An effective hole mass of 0.25 mₑ, to within 0.01 mₑ, is sought among 9 crystals that contain cadmium. One candidate at a time is calculated with PBEsol in GPAW 26.7.0. The geometries used here had been relaxed with PBE.

For each candidate, the band gap from earlier calculations is given in the table below.

| candidate | structure | band gap (eV) |
|---|---|---|
| Zn3CdTe4 | P3m1 | 0.7 |
| BaCd2P2 | P-3m1 | 0.6 |
| Cd6TeSe2S3 | P31m | 0.4 |
| Mg2Cd2TeSe3 | Pmm2 | 0.9 |
| Mg2Cd2TeSe3 | P3m1 | 0.8 |
| Mg2ZnCdTe4 | P1 | 1.2 |
| Mg2ZnCdS4 | I-42m | 2.1 |
| MgCd3S4 | Amm2 | 1.3 |
| MgZn2CdTe4 | P3m1 | 0.9 |

Among crystals that contain cadmium, those with a larger band gap have mostly been found to have a larger effective hole mass as well. The choice is guided accordingly.

A first calculation is made for Mg2Cd2TeSe3 (Pmm2), giving 0.61 mₑ. The value exceeds the target. Next, BaCd2P2 is chosen for its smaller band gap (0.6 eV), and 0.14 mₑ is obtained. By a straight line through the last two points, the target lies near a band gap of 0.7 eV. Zn3CdTe4, with 0.7 eV, comes closest and gives 0.20 mₑ. Since the result is too low, a larger band gap is required. The candidate Mg2Cd2TeSe3 (P3m1) (0.8 eV) gives 0.39 mₑ. On the basis of the results obtained and the rule by which the search was guided, the wanted crystal is expected to have a band gap between 0.7 eV and 0.8 eV. No untried candidate falls within this range, and the search is therefore closed without a match. The closest result, 0.20 mₑ, was obtained for Zn3CdTe4.